Finding the pressure at which NiRuGe2 (P2_1) reaches a target lattice parameter b

The aim of this numerical experiment is to find the pressure at which the lattice parameter b of NiRuGe2 (P2_1) reaches 4.7548 Å, within 0.0050 Å, using PBE calculations in VASP. The setup permits computations at 0, 4, 8 and 12 GPa, and no further settings are included in the series.

At 0 GPa, the starting point of the search, the result is 4.8316 Å. As the current result is too high and pressure usually shortens the lattice parameters, the search continues on the side this indicates, with 8 GPa. That run gives 4.7552 Å. That is close enough to the target, so the search stops at this point, having taken two runs.